Among 9 crystals of space group P4/mmm, we search for one with a Fermi velocity of 3.50 ×10⁵ m/s within 0.20 ×10⁵ m/s. Candidates are computed one by one using WC in Quantum ESPRESSO 7.5. All structures had previously been relaxed at the r2SCAN level. Each candidate's mean atomic mass, available beforehand, is tabulated below.

\begin{tabular}{lr}
\hline
candidate & mean atomic mass (u) \\
\hline
LiCdH2 & 30 \\
ZrTiN2 & 42 \\
ZnPbTeS & 108 \\
TiVCN & 31 \\
FeNiPt2 & 126 \\
Sc2PtIr & 119 \\
LiMgH2 & 8 \\
LiZnH2 & 19 \\
TaVRu2 & 109 \\
\hline
\end{tabular}

The choice of candidates relies on a trend from earlier results for crystals of space group P4/mmm: a higher mean atomic mass mostly goes with a lower Fermi velocity. First in line is LiMgH2, with a Fermi velocity of 6.52 ×10⁵ m/s. Next is ZrTiN2, whose mean atomic mass of 42 u is higher. Its result is 7.34 ×10⁵ m/s. The result for ZrTiN2 moved away from the target, against the rule of thumb, so mean atomic mass is not the only factor. The search continues. Since the value is too high, FeNiPt2 is tried next, having a higher mean atomic mass of 126 u. It yields 3.34 ×10⁵ m/s. Since this agrees with the target of 3.50 ×10⁵ m/s, the search ends with this crystal.